The question here concerns GaCuS2 (I-42d): what strain along [100] under uniaxial stress brings its volume per atom to 18.35 Å³, give or take 0.01 Å³? Calculations with PBEsol, carried out in VASP 6.6.1, provide the answer. Runs can be made at -0.75, 0, +0.75 and +1.5 %, but not at values in between or beyond these.

Starting at 0 %, we obtain 18.28 Å³.

The result up to this point is too low. It is known that stretching a crystal usually gives it more volume, so the setting has to be shifted accordingly, and with +1.5 % the calculation gives 18.35 Å³. The result is close enough to the target value of 18.35 Å³ to fall within the tolerance, and the search is complete after two runs.